This page records a search among 10 crystals of space group P4/mmm for a Young's modulus of 315.77 GPa (tolerance 8.00 GPa). Each candidate was calculated individually with PET-OMat-S as implemented in UPET 0.3.1. The following table lists the volume per atom of each candidate, taken from earlier calculations.

```
candidate   volume per atom (Å³)
Co2NiRuSi8                  13.6
ZrCdSeO2                    18.8
Al7Cd                       17.4
WSeO2                       18.7
Ba2NbAlO6                   13.3
GeSnTeSe                    27.9
Sr2MnHgO4                   17.7
Co6WMo                      11.5
Ta3AlRu2                    16.4
ZnAl3Ni4                    12.0
```

In earlier results for crystals of space group P4/mmm, crystals with a larger volume per atom have mostly shown a lower Young's modulus. This observation is used to choose among the candidates. The value obtained for Ba2NbAlO6, the starting candidate, is 245.88 GPa. The next candidate is Co6WMo, selected for its smaller volume per atom of 11.5 Å³, since the previous value was too low. Its result is 318.38 GPa. Since the value is within the tolerance, this crystal is identified as the one sought, and no further candidates need to be examined.